The goal is a band gap of 0.943 eV for Ga6AsN5 (P31m), within 0.008 eV. The setting varied is the biaxial strain in the (0001) plane. Calculations use PBEsol in Quantum ESPRESSO. Only the settings -1.2, 0, +1.2 and +2.4 % are available for runs.

The starting setting is 0 %. The calculated value there is 0.995 eV. The result lies above the target. The direction of change is not yet known. The next run, at +2.4 %, gives 0.865 eV. A straight line through the last two runs reaches the target at about +1.0 %. The nearest available setting is +1.2 %. The run at +1.2 % gives 0.939 eV. The result matches the target of 0.943 eV within the tolerance. No further runs are needed.